Among 12 crystals of space group C2/m that contain sulfur, one with an effective hole mass of 0.49 mₑ is sought. The tolerance is 0.02 mₑ. Calculations run one by one with VASP 6.6.1 and r2SCAN+D3(BJ).

The table below lists one value per candidate. That value is the minimum direct gap, taken from earlier calculations.

```
candidate   minimum direct gap (eV)
MoSeS                         1.583
TiSn2S6                       0.936
ZrSn3S8                       1.350
Hf2SnS6                       1.732
SnSeS                         1.422
HfSn2S6                       1.481
Zr2Hf3S10                     1.337
Pt3SnS8                       1.494
GeSnSe2S2                     0.769
ZrHf2Te2S4                    1.062
PtSn2S6                       1.756
Ga2SeS                        1.677
```

This search draws on earlier results for crystals of space group C2/m that contain sulfur. In those, the effective hole mass was mostly larger when the minimum direct gap was larger. The next candidate is chosen accordingly.

For TiSn2S6, the first candidate, the effective hole mass is 0.68 mₑ. The target is lower. Hence GeSnSe2S2 is tried, whose minimum direct gap is smaller at 0.769 eV. Its value is 0.47 mₑ. The crystal matches the target within the tolerance. No further candidates are needed.